Calculations with r2SCAN+D3(BJ) in GPAW were run to find the pressure that brings the mean nearest-neighbour distance of MgSnO2 (P4mm) to 2.0146 Å, within 0.0010 Å. At present, runs can be set up at 0, 2, 4, 6 and 8 GPa only.

The search begins at 0 GPa, which gives 2.0364 Å. So far the value is too high. Since pressure usually brings the atoms closer together, the next setting lies on the side that corrects this, and 2 GPa gives 2.0294 Å. According to a straight line through the last two runs, about 6.2 GPa should meet the target. The run at 6 GPa, the closest setting, gives 2.0188 Å. A straight line through the last two runs reaches the target at about 7.6 GPa. The nearest available setting is 8 GPa, which gives 2.0144 Å. Since the result falls within the tolerance of the target, the search ends.